The aim was to find which of 13 crystals that contain gadolinium had an elastic constant C13 of 20.75 GPa, within 2.00 GPa. The elastic constant C13 was calculated for one candidate at a time with MACE-MPA-0 in MACE 0.3.16. The table below records the mean nearest-neighbour distance of each candidate, taken from earlier calculations.

\begin{tabular}{lr}
\hline
candidate & mean nearest-neighbour distance (Å) \\
\hline
GdTlTeSe (R3m) & 3.11 \\
GdY2N3 (P-3m1) & 2.47 \\
GdGa3B3 (R3m) & 1.95 \\
KGdSn2O6 (P4/mmm) & 2.19 \\
Gd4BiSbO4 (P4/mmm) & 2.52 \\
CaGdCuO4 (I4mm) & 2.05 \\
Gd2AsO2 (I4/mmm) & 2.47 \\
GdGaO3 (R3c) & 2.03 \\
GdV2BiO8 (I-4m2) & 1.85 \\
GdYSi4 (I-4m2) & 2.58 \\
LaGdV2O8 (I-4m2) & 1.86 \\
GdB5C (P4mm) & 1.80 \\
LaGdSeO2 (P3m1) & 2.49 \\
\hline
\end{tabular}

Earlier results for crystals that contain gadolinium showed that those with a larger mean nearest-neighbour distance mostly had a lower elastic constant C13. This trend guided the choice of candidates. The first calculation, for CaGdCuO4, returned 130.89 GPa. Since the value exceeded the target, GdTlTeSe was chosen for its larger mean nearest-neighbour distance of 3.11 Å. Its result was 19.61 GPa. The match was found here, after two runs.